For TaVGe4 (Pmc2_1), the strain along [001] under uniaxial stress is to be found at which the volume per atom comes to 16.29 Å³, with a tolerance of 0.01 Å³. The runs are done with SevenNet-0 in SevenNet 0.13.0. Runs may be carried out at -1, 0, +1 and +2 %, and at no other settings.

A starting run at 0 % yields 16.32 Å³.

Because stretching a crystal usually gives it more volume, a value that is too high indicates on which side the next setting should lie. The setting -1 % was taken and yielded 16.29 Å³. With 16.29 Å³ at -1 %, the target is reached. The search took two runs.